A crystal with an effective electron mass of 0.345 mₑ, within 0.020 mₑ, is sought among 11 crystals of four elements. One candidate at a time is calculated with r2SCAN in VASP 6.6.1. The minimum direct gap of each candidate is known from earlier calculations. The values are listed below.

| candidate | minimum direct gap (eV) |
|---|---|
| CsNb2BiO7 (P4/mmm) | 2.498 |
| Al2In6AsP7 (P3m1) | 1.449 |
| Zr2As3PS12 (Pm) | 1.631 |
| HfPt2SnS8 (C2/m) | 1.159 |
| AlCdSbS (R3m) | 0.645 |
| Li3LaAsP (P3m1) | 1.235 |
| Al3B2As3P2 (R3m) | 0.787 |
| SiGe2SnO8 (C2/m) | 2.687 |
| ZnH2SO5 (P-1) | 5.183 |
| SiGeN2O (Cc) | 4.468 |
| LaAl2InO6 (R32) | 2.557 |

For crystals of four elements, earlier results link the minimum direct gap to the effective electron mass. Those with a larger minimum direct gap mostly have a larger effective electron mass. The search makes use of this trend.

Candidate 1 is LaAl2InO6. Its effective electron mass is 0.377 mₑ. Since the value is too high, Zr2As3PS12 is taken next for its smaller minimum direct gap of 1.631 eV. The result is 0.868 mₑ. Zr2As3PS12 does not follow the rule of thumb, as its result moved away from the target. Other factors besides the minimum direct gap play a role. Since the value is too high, AlCdSbS is taken next for its smaller minimum direct gap of 0.645 eV. The result is 0.158 mₑ. A linear estimate gives a minimum direct gap of about 0.905 eV. Among the remaining candidates, Al3B2As3P2 comes closest at 0.787 eV. It gives 0.275 mₑ. This result is too low, so the next candidate should have a larger minimum direct gap. It is Li3LaAsP, with a minimum direct gap of 1.235 eV, and gives 0.343 mₑ. This crystal is the one that was sought. Its value matches the target of 0.345 mₑ within the tolerance.